Screening crystals of space group P6_3mc that contain oxygen by minimum direct gap

Target: a minimum direct gap of 6.262 eV, within 0.100 eV. Candidates: 8 crystals of space group P6_3mc that contain oxygen. Each is calculated in turn with r2SCAN, using VASP. Relaxation of the structures was done first, with PBEsol.

For all candidates, the mean atomic mass is already available:

```
candidate  mean atomic mass (u)
SiGeO4                       27
SiPb6O8                      93
SnSiO4                       35
SiCO4                        17
SiSn6O8                      58
MgZn4O5                      37
SiGe6O8                      39
MgSn4O5                      58
```

Since earlier results for crystals of space group P6_3mc that contain oxygen mostly pair a higher mean atomic mass with a smaller minimum direct gap, the search is guided by the mean atomic mass.

SiSn6O8 is calculated first and gives 1.967 eV. To raise the result, the next crystal has a lower mean atomic mass: SiCO4, 17 u, giving 6.265 eV. With this result the target 6.262 eV is met, and this crystal is the answer.